A scan over the biaxial strain in the (11-20) plane to reach a wanted band gap for LuYO3 (P3m1)

For LuYO3 (P3m1), we look for the biaxial strain in the (11-20) plane at which the band gap comes to 4.345 eV within 0.008 eV. All runs use PBE and are done in VASP. Runs can be done at -2, -1, 0, +1 and +2 %, but not at any setting in between or beyond.

The first run, at 0 %, gives 4.262 eV.

Since the result is too low and the direction is not yet known, we make a second run at -2 %. The result is 4.340 eV. This lies within the tolerance, and we stop here after two runs.